### A target Debye temperature among crystals that contain phosphorus

The question is which of 9 crystals that contain phosphorus reaches a Debye temperature of 389 K, to within 10 K. Each candidate is calculated separately with MACE-MPA-0, using MACE.

Before choosing, we collect what is already known. Earlier calculations provide the volume per atom for each candidate:

```
candidate	volume per atom (Å³)
AlGaInP3 (Cm)	22.7
Li4Mg4AsP3 (P-43m)	18.4
Cd2GeSnAsP3 (Pm)	25.9
Zr5P3C2 (R-3m)	16.0
Al3Ga2InP6 (Pm)	21.7
Ga3InSb3P (Pm)	29.0
Al2In5As5P2 (R3m)	26.9
CuPSe (Pnma)	19.7
AlGaIn3As2P3 (Pm)	25.4
```

The choice is guided by earlier results for crystals that contain phosphorus. In these, the crystals with a larger volume per atom mostly have a lower Debye temperature. First, Al2In5As5P2 is calculated. The result is a Debye temperature of 256 K. The value is short of the target, so a crystal with a smaller volume per atom comes next. For AlGaInP3, with 22.7 Å³, the result is 384 K. No further crystals need to be checked, because this result is within the tolerance. This crystal is the one that was looked for.